Question: at which biaxial strain in the (001) plane does the density of Co4RuSi10 (I4/mmm) reach 5.092 g/cm³, within 0.006 g/cm³? Calculations with PBE in VASP 6.6.1 answer it. Runs are possible only at -2, -1, 0, +1 and +2 %.

A run at 0 % opens the search with 5.159 g/cm³. The current result is too high. It is known that stretching a crystal usually lowers its density. This points to +1 %, which gives 5.127 g/cm³. A straight line through the last two results puts the target at roughly +2.1 %. At +2 %, the nearest setting available, the value is 5.093 g/cm³. That is within the tolerance. The search ends after three runs.